## Dependence of the volume per atom of LaTi3Si4 (Pm) on biaxial strain in the (010) plane

For LaTi3Si4 (Pm), the biaxial strain in the (010) plane that gives a volume per atom of 16.863 Å³ within 0.030 Å³ is determined with LDA, using VASP. The available settings are limited to -3.6, -2.4, -1.2 and 0 %.

The first run, at -2.4 %, gives 16.427 Å³. Because stretching a crystal usually gives it more volume, and the value so far is too low, the search was moved to 0 %. A value of 16.872 Å³ was found. This lies within the tolerance of the target, and the search is stopped here. For exactly 16.863 Å³, interpolation between the runs indicates a setting of about -0.05 %.